The thickness of a film with (100) faces that gives Ti2N (rutile) a chosen mean nearest-neighbour distance

The target is a mean nearest-neighbour distance of 2.057 Å for Ti2N (rutile), with a tolerance of 0.002 Å. The setting varied is the thickness of a film with (100) faces. Each run uses PBE in Quantum ESPRESSO 7.5. Only the settings 5, 7.4, 9.9 and 12.4 Å were available for the runs.

The first run, at 9.9 Å, gives 2.054 Å. This undershoots the target. To learn which way to move, we try 12.4 Å. The result is 2.058 Å. The tolerance is met, and the search stops after two runs.